We search 10 crystals of space group C2/m for one with a band gap of 1.73 eV, within 0.10 eV, computing candidates one by one with PBE in SIESTA. Earlier calculations give the formation energy of each candidate, listed below.

```
candidate,formation energy (eV/atom)
Na6ZnTl2,-0.03
LaPb2PS6,-0.71
Mg2Zn3O5,-1.98
HgSiO3,-1.58
Al2Ga2GeO8,-2.24
TaNbRe2,-0.18
LaMg2TaO6,-2.86
Ga2In2SiO8,-1.81
Li5TaO5,-2.38
Sc3Ga2N5,-1.29
```

Among crystals of space group C2/m, a higher formation energy has mostly gone with a smaller band gap in earlier results, and the search uses this as a guide. The first candidate is LaPb2PS6, with a band gap of 0.00 eV. Too low. Moving to a lower formation energy, we try Mg2Zn3O5 (-1.98 eV/atom) and get 1.70 eV. This crystal is the one sought, so the search ends after two runs.